### Search among crystals that contain zirconium for a crystal with a set density

The question addressed is which of 10 crystals that contain zirconium has a density of 6.910 g/cm³, within 0.070 g/cm³. The density is calculated one candidate at a time with revPBE in the unnamed plane-wave code.

The mean atomic mass of each candidate is already known and is listed below.

| candidate | structure | mean atomic mass (u) |
|---|---|---|
| ZrIr3 | Cu3Au type | 166.97 |
| Zr3HfO8 | P-4m2 | 48.35 |
| Ba4Zr2SnPbO12 | I4/mmm | 62.48 |
| Zr4Co7Ge6 | Im-3m | 71.37 |
| BaZr2PbO6 | P4/mmm | 62.30 |
| Ba2ZrSnO6 | P4/mmm | 58.06 |
| Sr2ZrHfO6 | I4/m | 54.09 |
| Ba2ZrPbO6 | P4/mmm | 66.91 |
| ZrN | rock salt | 52.62 |
| Zr2Pb3O7 | I4/mmm | 76.34 |

The selection is guided by a trend seen in earlier results for crystals that contain zirconium: where the mean atomic mass is higher, the density is mostly higher as well. A first calculation was made for ZrIr3, giving 17.463 g/cm³. Since the result was too high, Ba2ZrSnO6 was chosen next for its lower mean atomic mass of 58.06 u. A value of 6.380 g/cm³ was obtained. A linear estimate from the last two results places the target near a mean atomic mass of 63.27 u. The closest remaining candidate is Ba4Zr2SnPbO12, at 62.48 u, for which 6.678 g/cm³ was obtained. The value is too low. The search moves to a higher mean atomic mass. For Ba2ZrPbO6, with 66.91 u, the result is 6.949 g/cm³. The target of 6.910 g/cm³ is met by this crystal, so the search is ended here.